Which of 10 crystals of space group R-3c has a mean nearest-neighbour distance of 2.6689 Å, to within 0.0300 Å? To answer this, candidates are calculated one after another with WC, using SIESTA.

The known values of mean atomic mass for the candidates are collected in the table below.

| candidate | mean atomic mass (u) |
|---|---|
| CuBiO3 | 64 |
| CuPd2Sn3 | 105 |
| SrTiO3 | 37 |
| ScGaO3 | 33 |
| LaAlO3 | 43 |
| CuAg2Sn3 | 106 |
| SrHfO3 | 63 |
| SrZrO3 | 45 |
| AlBiO3 | 57 |
| Li2Br3 | 51 |

The choice among the candidates draws on earlier results for crystals of space group R-3c, in which those with a higher mean atomic mass mostly also have a larger mean nearest-neighbour distance.

The search started from ScGaO3, for which the calculated mean nearest-neighbour distance is 1.8795 Å. As the value is too low, the search moved to a higher mean atomic mass, taking CuPd2Sn3 (105 u). The outcome was 2.6561 Å. This identifies the crystal sought, and no further candidates need to be examined.